At what share of Sb replaced by As does the band gap of AlGa5Sb6 (C222) equal 0.61 eV to within 0.02 eV? This is determined by r2SCAN calculations in VASP. Only the settings 0, 33.3, 66.7, 83.3 and 100 % can be computed.

The first run, at 33.3 %, gives 0.64 eV.

This is too high. A single run does not show the direction of change, so a second run is made at 83.3 %, giving 0.83 eV.

The last step went the wrong way, so the next run is at 0 %, on the other side. It gives 0.60 eV.

The tolerance is met, and no further runs are needed. The search took three runs.